Search for the strain along [1-100] under uniaxial stress at which WMo2N3 (P-3m1) reaches a given volume per atom

The search looks for the strain along [1-100] under uniaxial stress that brings the volume per atom of WMo2N3 (P-3m1) to 9.81 Å³ within 0.01 Å³, using PBEsol calculations in VASP 6.6.1. The available settings are -3, -2, -1 and 0 %. Runs at other settings are not possible.

A first run at 0 % yields 9.86 Å³. With the value too high, the search moves toward −1 % because stretching a crystal usually gives it more volume. That run gives 9.81 Å³. This is within the tolerance, so the search ends.